**Crystals of space group Cm: a search by minimum direct gap**

Task: among 12 crystals of space group Cm, find one with a minimum direct gap of 1.471 eV, within 0.100 eV. Each candidate is calculated in turn with mBJ in VASP 6.6.1. All structures had been relaxed with PBEsol first. That is a different method from the one used here. For every candidate, the mean atomic mass is already available:

```
candidate    mean atomic mass (u)
Mg3Zn2CdO6                   34.3
Ge2BiSbSe5                   96.8
ScGa5N6                      39.8
Mg2GeSnO4                    38.0
K3Na3Au6As4                 104.2
Si7Sn                        39.4
Zn3HgTe4                    113.4
AlInO3                       38.0
CdHgS2                       94.3
CdZnS2                       60.5
Mg3Zn2HgO6                   41.7
Ga6SbAsP4                    61.6
```

The rule for crystals of space group Cm is simple. A higher mean atomic mass mostly comes with a smaller minimum direct gap. So mean atomic mass guides the search. The first candidate is CdZnS2. Its minimum direct gap comes out as 3.020 eV. The value is too high. A higher mean atomic mass should help, so we try K3Na3Au6As4 (104.2 u). It gives 0.978 eV. A linear estimate from the last two results gives a mean atomic mass of about 93.6 u. The closest remaining candidate is CdHgS2 (94.3 u). Its result is 1.540 eV. This is the crystal we were looking for.